Among 11 crystals of two elements, a crystal with a minimum direct gap of 4.39 eV, within 0.20 eV, is sought. Candidates are calculated one after another with optB88-vdW, using VASP. The geometries were not optimized with the present method. They had been relaxed with PBEsol in advance.

The table below gives the known mean atomic mass of every candidate.

| candidate | mean atomic mass (u) |
|---|---|
| In2Te5 (I4/m) | 123.9 |
| ZrO2 (Pnma) | 41.1 |
| TiO2 (P2_1/c) | 26.6 |
| ZrO2 (P2_1/c) | 41.1 |
| Si3N4 (P6_3/m) | 20.0 |
| SiO2 (C2/c) | 20.0 |
| SiGe7 (P-43m) | 67.1 |
| IrF3 (R-3c) | 62.3 |
| InF3 (R-3c) | 43.0 |
| SiGe5 (P3m1) | 65.2 |
| SiC (P3m1) | 20.0 |

The choice of the next candidate is guided by earlier results for crystals of two elements, in which a higher mean atomic mass is mostly accompanied by a smaller minimum direct gap. For SiO2, the first candidate, the result is 5.93 eV. The result lies above the target. Moving to a higher mean atomic mass, the next candidate is InF3 (43.0 u), which gives 4.38 eV. The crystal thus meets the target of 4.39 eV, and the search concludes.